The aim is to find the uniaxial strain along z at which the pressure of W (bcc) reaches 11.0 GPa, within 0.8 GPa. This is determined by calculations with LDA in the unnamed plane-wave code. Only the settings -3, -2.5, -2, -1.5, -1, -0.5, +0.5, +1, +1.5, +2, +2.5 and +3 % can be used for the runs.

At -2.5 %, the first calculation yielded 9.1 GPa.
It is known that stretching a crystal lowers the pressure in it. Because the current value is too low, -3 % was chosen next, and it yielded 11.0 GPa.
The target of 11.0 GPa is thereby met within the tolerance, and the search was stopped.